Adjusting the number of layers to set the electron affinity of SnO (P4/nmm)

For SnO (P4/nmm), the aim was to find the number of layers at which the electron affinity came to 3.8 eV, to within 0.1 eV. This was done by calculations with PBE+D3(BJ), using GPAW. Calculations could be performed at 1, 2, 3 and 4 layers, and at these settings alone.

The value obtained in the first run, at 4 layers, was 4.0 eV. The first run used the extreme setting at one end of the available range, and its value was already too high. Only settings on one side of it could therefore bring the value down, and the next run used 3 layers, which gave 3.8 eV. This lay within the tolerance of the target, and the search ended there after two runs.